This section searches for the biaxial strain in the (10-10) plane at which SiC (P6_3mc) has a density of 3.198 g/cm³, within 0.005 g/cm³. The runs use r2SCAN in the unnamed plane-wave code. At present, the runs are limited to -1, -0.5, 0, +0.5 and +1 %.

First, at 0 %: 3.222 g/cm³. The value so far is too high. Since stretching a crystal usually lowers its density, the next run uses +1 %, which gives 3.168 g/cm³. A straight line through the last two runs reaches the target at about +0.44 %. The nearest available setting is +0.5 %, which gives 3.195 g/cm³. That result is close enough to 3.198 g/cm³, and the search stops after three runs.